Which of 12 crystals of space group P6_3/mmc has a volume per atom of 15.8 Å³, within 1.0 Å³? To find out, the volume per atom is calculated with PBE in VASP 6.6.1 for one candidate at a time. For every candidate the mean atomic mass is known in advance. The values are given below.

```
candidate  mean atomic mass (u)
ScN                          29
Ba3BiP                      130
Hf6V3W4P                    142
CsMgI3                      108
ScGaGe                       62
Al7In3Co4                    55
DyY9In3Fe                    97
Nb2VRh9                      97
Cs2Pt                       154
Ti2Cr3Si                     47
CaHI                         56
Mn6Bi4C                     107
```

Earlier results for crystals of space group P6_3/mmc show that those with a higher mean atomic mass mostly have a larger volume per atom. This trend guides the choice of candidates.

1. A first calculation, for CaHI, yields a volume per atom of 22.7 Å³.
2. Since the value exceeds the target, the search moves to ScN, whose mean atomic mass of 29 u is lower. Its result is 13.6 Å³.
3. Fitting a straight line to the last two results gives about 36 u as the mean atomic mass for the target. With 47 u, Ti2Cr3Si is the nearest candidate left, and it comes out at 13.4 Å³.
4. Against expectation, the calculation for Ti2Cr3Si leads away from the target. Since the mean atomic mass does not account for everything, more candidates have to be tried. Since the value falls short of the target, the search moves to Al7In3Co4, whose mean atomic mass of 55 u is higher. Its result is 15.3 Å³.

Since this falls within the tolerance, the search is complete and this crystal is the answer.